Searching among crystals of space group Cm for a wanted effective electron mass

I tried to identify which of 12 crystals of space group Cm has an effective electron mass matching 0.317 mₑ within 0.010 mₑ. For this I ran PBEsol calculations in VASP, one candidate at a time. From earlier calculations, I already knew the minimum direct gap of each candidate. These values are listed here:

| candidate | minimum direct gap (eV) |
|---|---|
| Al2Ga3Sb3P2 | 0.35 |
| Na2HgSnSe3S | 0.63 |
| MgSiO3 | 1.59 |
| Mg2MoSiO7 | 2.61 |
| Al2GaN3 | 3.27 |
| Y3Sc2In3N8 | 1.14 |
| ScAlGa2In2N6 | 1.42 |
| Al2InSb3 | 0.63 |
| Al3InSe6 | 0.98 |
| Zn3Cd3Te5Se | 0.31 |
| Mg3SeS2 | 2.88 |
| ScAl3N4 | 3.74 |

Since earlier results for crystals of space group Cm show that a larger minimum direct gap mostly means a larger effective electron mass, I used the minimum direct gap to decide where to look next.

My first calculation was for Mg3SeS2, with a result of 0.233 mₑ. The value was too low. I therefore picked Al2GaN3, with a larger minimum direct gap of 3.27 eV, and got 0.267 mₑ. Because the result was too low, I looked for a larger minimum direct gap and chose ScAl3N4 at 3.74 eV. I got 0.313 mₑ. This crystal matches the target of 0.317 mₑ within the tolerance, which ended my search.